The aim is to establish, by PET-OMAD-S calculations in UPET 0.3.1, the pressure at which the lattice parameter a of Na3Sb (P6_3/mmc) equals 4.9116 Å to within 0.0200 Å. Only the settings 0, 2, 4, 6 and 8 GPa are available for calculation.

A first calculation at 0 GPa yields 5.3153 Å.

With the current result too high, the search moves to 2 GPa, because pressure usually shortens the lattice parameters. The new value is 5.1727 Å.

Drawing a straight line through the two most recent results puts the target near 5.7 GPa. At 6 GPa, the closest available setting, the result is 4.9867 Å.

A straight line through the last two runs suggests 7.6 GPa. The nearest setting that can be used is 8 GPa, giving 4.9182 Å.

That lies within tolerance, and no further runs are needed.